The search looks for the pressure that brings the lattice parameter c of Si3Ge2SnN8 (Pm) to 7.719 Å within 0.010 Å, using r2SCAN calculations in the unnamed plane-wave code. Each run must use one of the following settings: 0, 5, 10 and 15 GPa.

At 0 GPa, the first calculation gives 7.974 Å. It is known that pressure usually shortens the lattice parameters. As the value so far is too high, 10 GPa is chosen next and yields 7.790 Å.

A straight line through the last two runs reaches the target at about 13.9 GPa. The nearest available setting, 15 GPa, gives 7.715 Å. With this result inside the tolerance, the search for 7.719 Å is complete.